Here is a search problem. Which of these 10 crystals that contain tantalum has a density of 12.798 g/cm³ to within 0.200 g/cm³? We answer it with VASP at the BEEF-vdW level, one candidate after another. To guide the choice, we use the mean atomic mass, which is known for all candidates:

```
candidate          mean atomic mass (u)
TaV3C4 (Pm-3m)                       48
TiTaAlW (P4mm)                      110
TaPt (P4/mmm)                       188
HfTa3Si2 (Fmm2)                     130
TaAlCu (Imma)                        90
TaPd (P4/mmm)                       144
Ca2ScTaO6 (Fm-3m)                    40
TaCuRu2 (Heusler)                   112
TaC (rock salt)                      96
TaVC2 (P4/mmm)                       64
```

Among crystals that contain tantalum, a higher mean atomic mass has mostly gone with a higher density in earlier results, which tells us where to look.

We start with TaPd, which gives 14.402 g/cm³. Since the result exceeds the target, the next candidate has a lower mean atomic mass. This is HfTa3Si2 (130 u), which gives 12.859 g/cm³. So this crystal is the one we were looking for.